## Matching a desired band gap across crystals of space group C2

The aim is to identify one of 13 crystals of space group C2 with a band gap of 6.74 eV, accurate to 0.30 eV, and r2SCAN calculations in VASP are carried out candidate by candidate. Before these calculations, all structures were relaxed using PBEsol. For all candidates the mean atomic mass is available in advance, as the following table shows.

| candidate | mean atomic mass (u) |
|---|---|
| Li2TaNbO6 | 38 |
| KLiTaNbO6 | 42 |
| BiSbTe2Se | 133 |
| Te2Se | 111 |
| SbAsTe2Se | 106 |
| LiIn5Te8 | 114 |
| K4ZrHfF12 | 36 |
| Si2CO6 | 18 |
| PtSn3Se2S6 | 75 |
| AuAsP2O7 | 41 |
| Pb2TeS | 144 |
| Fe3Ni3C2 | 46 |
| LiAg3Pt2H4 | 72 |

Among crystals of space group C2, earlier results indicate that a higher mean atomic mass mostly goes together with a smaller band gap, which served as a guide in selecting the next candidate.

Calculated first, Pb2TeS has a band gap of 0.60 eV. Too low a result leads next to KLiTaNbO6, whose mean atomic mass of 42 u is lower, and the calculation gives 4.28 eV. The value lies below the target, which points to a candidate whose mean atomic mass is lower. For Si2CO6, with 18 u, the result is 7.06 eV. The linear estimate points to a mean atomic mass of about 21 u, and among the crystals still available K4ZrHfF12, at 36 u, lies closest. It gives 6.58 eV. K4ZrHfF12 meets the target with 6.58 eV, after four runs.